The goal is a phonon-limited electron mobility at 300 K of 443.7 cm²/(V s) for ZnSiN2 (R3m), within 20.0 cm²/(V s), by adjusting the biaxial strain in the (11-20) plane. The runs below were done with PBEsol in Quantum ESPRESSO 7.5. For the mobility, the bands were fitted to HSE06 in VASP, and the electron–phonon couplings come from a GGA in Quantum ESPRESSO. Runs can be set up at 0, +1.5, +3 and +4.5 %, but not at any setting other than these.

The first calculation is at 0 % and yields 781.9 cm²/(V s).

The first run used a setting at one end of the range, and its value came out too high. That leaves only the settings on one side, so the next run uses +3 %. It gives 588.2 cm²/(V s).

The linear estimate from the last two runs is about +5.2 %. The nearest setting I can use is +4.5 %, and it gives 444.3 cm²/(V s).

That falls within the tolerance around the target, which ends the search.

Here are all the runs described above, in the order they were made:

```
strain (%),electron mobility at 300 K (cm²/(V s))
0,781.9
3,588.2
4.5,444.3
```